Target band gap: a search among crystals of space group I-4

Among 10 crystals of space group I-4, we want one whose band gap is 7.87 eV, within 0.20 eV. The band gap is calculated for each candidate in turn, with revTPSS in VASP 6.6.1. The geometries were taken as relaxed with r2SCAN, a different method from the one used for these results. The table gives the mean atomic mass of each candidate, which is known in advance.

```
candidate   mean atomic mass (u)
Zn2SiSnAs4                    72
ZrHf2TiO8                     52
In2HgTe4                     134
SiGeO4                        27
ZrHfTi2O8                     41
GaPO4                         27
BPS4                          28
AlPO4                         20
Zn2SiSnBi4                   139
BPO4                          18
```

Among crystals of space group I-4, those with a higher mean atomic mass mostly have a smaller band gap, judging by earlier results. That shapes which candidate we try.

First up is ZrHfTi2O8, with a band gap of 3.36 eV.

The result is below target, so a lower mean atomic mass is called for. BPO4 has 18 u and comes out at 7.83 eV.

So this is the one, and the search ends here.